The task is to pick, from 15 films that contain gallium, a crystal whose surface energy is 0.83 J/m², within 0.05 J/m². The surface energy is computed with PBEsol in Quantum ESPRESSO 7.5, one candidate after another.

The mean nearest-neighbour distance values below come from earlier calculations, one for each candidate.

```
candidate	crystal structure	film	mean nearest-neighbour distance (Å)
AlGa3In2N6(10-10)	P31m	14.8 Å	1.94
GaTlSe2(100)	I4/mcm	11.9 Å	2.63
Al2GaP2N(11-20)	P3m1	5.5 Å	2.10
GaInN2(010)	Pmc2_1	17.5 Å	1.99
AlGaInN3(010)	Cm	8.1 Å	1.90
MgScGaO4(11-20)	R3m	6.6 Å	1.92
GaSb(110)	zinc blende	10.8 Å	2.63
ScGaN2(11-20)	R3m	5.0 Å	1.93
Ga2O3(0001)	R-3c	13.4 Å	1.90
Al2GaN3(010)	Imm2	14.1 Å	1.87
GaIn2As3(100)	I-4m2	8.4 Å	2.54
GaIn2AsP2(11-20)	P3m1	6.2 Å	2.46
LiGaO2(11-20)	R-3m	7.3 Å	1.93
Al2Ga3P4N(11-20)	R3m	3.7 Å	2.15
GaInP2(110)	I-42d	6.0 Å	2.38
```

In films that contain gallium, the mean nearest-neighbour distance and surface energy have tended to move in opposite directions in earlier results: a larger mean nearest-neighbour distance mostly means a lower surface energy. That guides the search. First up is Ga2O3(0001), and its surface energy is 1.10 J/m². This is too high. Going to a larger mean nearest-neighbour distance leads to Al2GaP2N(11-20), at 2.10 Å, which gives 0.82 J/m². This crystal matches the target within tolerance, which ends the search.